## Searching crystals that contain hafnium for a given band gap

We look among 12 crystals that contain hafnium for one whose band gap is 1.91 eV, to within 0.20 eV. Each candidate is calculated separately with PBE0 in VASP. The geometries come from an earlier relaxation with PBE+D3(BJ), not from the method used for the values. The mean atomic mass of every candidate is already known:

```
candidate          mean atomic mass (u)
ZrHfBr8 (P2)                      90.89
Hf2Se3S (P-3m1)                  104.33
HfSn3Te8 (P-3m1)                 129.62
Hf2TiSe3S3 (P3m1)                 81.99
ZrHfBr6Cl2 (P1)                   82.00
HfSeS (P3m1)                      96.51
ZrHfBr4Cl4 (P2)                   73.11
Hf2TeSe3 (Cm)                    120.25
HfTeSe (P2/m)                    128.35
ZrHfI4Cl4 (P2)                    91.91
HfPtS4 (P2/m)                     83.64
Hf3Se5S (P3m1)                   106.93
```

Earlier results for crystals that contain hafnium show that those with a higher mean atomic mass mostly have a smaller band gap. That guides the choice here. First candidate: HfTeSe. Its band gap comes out at 0.00 eV. Too low, so we go to a lower mean atomic mass: Hf3Se5S (106.93 u), which gives 1.63 eV. A straight line through the last two results puts the target at a mean atomic mass of about 103.25 u. Of the candidates left, Hf2Se3S comes nearest, at 104.33 u, and gives 1.59 eV. That is further off, although the mean atomic mass of Hf2Se3S pointed the other way. So the mean atomic mass is only a guide. The search continues. Since that is too low, we pick a crystal with a lower mean atomic mass, namely HfSeS at 96.51 u. It gives 1.92 eV. So this is the crystal we were looking for.